## Which strain along [0001] under uniaxial stress gives ZnCd7Te4S4 (R3m) the mean nearest-neighbour distance I want

At which strain along [0001] under uniaxial stress does the mean nearest-neighbour distance of ZnCd7Te4S4 (R3m) reach 2.5940 Å, within 0.0008 Å? I answered this with PBEsol calculations in VASP. The only settings available for runs are 0, +1, +2 and +3 %.

The first run, at 0 %, gives 2.5884 Å.

The result so far is too low. Since stretching a crystal usually moves its atoms apart, I moved to +2 %, which gives 2.5991 Å.

By a straight line through the two latest results the target lies at about +1.0 %. At +1 %, the closest available, I get 2.5935 Å.

That is within the tolerance, so the search ends here.